The aim is to find, among 14 crystals of two elements, one with a shear modulus of 37.0 GPa within 6.0 GPa. Candidates are calculated one by one using PET-OMat-S in UPET. For reference, the table below lists the mean nearest-neighbour distance of every candidate, taken from earlier calculations.

```
candidate            mean nearest-neighbour distance (Å)
CrSi2 (I4/mmm)                                     2.468
NiIr3 (P4/mmm)                                     2.637
Al2Fe (I4/mmm)                                     2.484
PdIr (P4/mmm)                                      2.751
Al7Ag (P-6m2)                                      2.852
TiCo3 (Cu3Au type)                                 2.527
Si3N4 (Fd-3m)                                      1.816
AlSb (Pa-3)                                        2.667
Ga3Mo2 (P4/m)                                      2.580
NbCo2 (cubic Laves)                                2.513
Mo3Si (Pm-3n)                                      2.524
Fe3Pt (Cu3Au type)                                 2.643
Ti5Co11 (P4mm)                                     2.476
MoP (WC type)                                      2.459
```

Earlier results for crystals of two elements show that those with a larger mean nearest-neighbour distance mostly have a lower shear modulus, and this guides the choice of the next candidate.

First, Al2Fe is calculated, giving 96.9 GPa. Since the value is too high, AlSb is tried next because of its larger mean nearest-neighbour distance of 2.667 Å. Its result is 23.9 GPa. Drawing a straight line through the two most recent results points to a mean nearest-neighbour distance near 2.634 Å. We therefore try NiIr3 (2.637 Å) and obtain 168.7 GPa. As the value exceeds the target, a crystal with a larger mean nearest-neighbour distance is chosen next. This is Fe3Pt, at 2.643 Å, and the result is 38.4 GPa. As this falls within the tolerance, the search ends with this crystal after four runs.